**Looking among films that contain tellurium for a given electron affinity**

Among 14 films that contain tellurium, we look for one with an electron affinity of 4.280 eV, to within 0.040 eV. Each candidate is calculated in turn with PBEsol, using Quantum ESPRESSO.

The table below gives the band gap of the candidates, as found in earlier calculations.

| candidate | crystal structure | film | band gap (eV) |
|---|---|---|---|
| MgCdTeS(11-20) | P3m1 | 8.6 Å | 1.87 |
| ZrGeTe4(110) | Cmc2_1 | 11.5 Å | 0.48 |
| CaMgTe2(110) | – | 9 Å, Mg at the surface | 0.92 |
| Hg2TeS(11-20) | R3m | 6.6 Å | 0.74 |
| CdHg4Te5(100) | I-4m2 | 4.6 Å | 1.33 |
| ZnCd2Te3(010) | Imm2 | 6.7 Å | 1.52 |
| MgZnHgTe3(11-20) | P3m1 | 6.7 Å | 1.50 |
| AgInTe2(11-20) | R3m | 9.2 Å | 0.68 |
| CdPb3Te4(100) | C2/m | 21.9 Å | 0.57 |
| ScZn2Te3H(11-20) | P-6m2 | 7.8 Å | 0.67 |
| Zn5TeS4(100) | I-4m2 | 5.9 Å | 1.27 |
| Ge4SnTe4S(11-20) | R3m | 8.4 Å | 0.62 |
| PdPtTe4(001) | P2_1/c | 6.6 Å | 0.24 |
| ZnTe(10-10) | wurtzite | 11.1 Å | 1.69 |

Earlier results for films that contain tellurium show that those with a larger band gap mostly have a smaller electron affinity, and this guides the choice.

The search begins with Ge4SnTe4S(11-20), whose electron affinity turns out to be 4.074 eV.

Too low. The next candidate, PdPtTe4(001), has a smaller band gap of 0.24 eV and gives 4.620 eV.

A straight line through the last two results puts the target at a band gap of about 0.48 eV. Of the remaining candidates, ZrGeTe4(110) comes nearest (0.48 eV), and it gives 4.268 eV.

The search is complete after three runs, since this crystal meets the requirement.